## The elastic constant C13 of crystals that contain indium: a screening for a target value

We seek a crystal with an elastic constant C13 of 27.0 GPa, within 1.0 GPa, among 11 crystals that contain indium. Each candidate is calculated in turn with PET-MAD-S 1.6, using UPET. Earlier calculations give the mean nearest-neighbour distance of each candidate. The values are listed below.

| candidate | mean nearest-neighbour distance (Å) |
|---|---|
| Al2InSb3 (P3m1) | 2.695 |
| Al2InAs3 (P3m1) | 2.482 |
| Al3In3PN5 (P3m1) | 2.000 |
| Al2InP3 (P3m1) | 2.394 |
| MgTi4InC2 (P-6m2) | 2.351 |
| GaIn5P6 (P3m1) | 2.504 |
| Ga4InAs3P2 (R3m) | 2.419 |
| Al2GaInSe6 (R3) | 2.555 |
| AlInBi2 (R3m) | 2.796 |
| AlInSbN (R3m) | 2.155 |
| YInAg2H8 (I-4) | 1.909 |

In crystals that contain indium, the elastic constant C13 and the mean nearest-neighbour distance have mostly varied in opposite directions in earlier results. The search relies on this tendency when choosing candidates.

The search starts with Ga4InAs3P2, which gives 31.3 GPa. The result is above the target. Moving to a larger mean nearest-neighbour distance leads to Al2InAs3, whose mean nearest-neighbour distance is 2.482 Å. The calculation gives 33.8 GPa. With Al2InAs3, the value moved away from the target instead of toward it. The mean nearest-neighbour distance does not account for everything. The search is continued. Since the result is too high, a candidate with a larger mean nearest-neighbour distance is chosen. Al2GaInSe6 has a mean nearest-neighbour distance of 2.555 Å and gives 45.3 GPa. For Al2GaInSe6, the value moved the wrong way. The mean nearest-neighbour distance alone does not determine the result. Further candidates are examined. Since the result is too high, a candidate with a larger mean nearest-neighbour distance is chosen. AlInBi2 has a mean nearest-neighbour distance of 2.796 Å and gives 22.0 GPa. Drawing a straight line through the two latest results gives a mean nearest-neighbour distance of roughly 2.744 Å. Among those left, Al2InSb3 lies nearest, at 2.695 Å. It yields 26.5 GPa. With this result the sought crystal is found. The search is complete.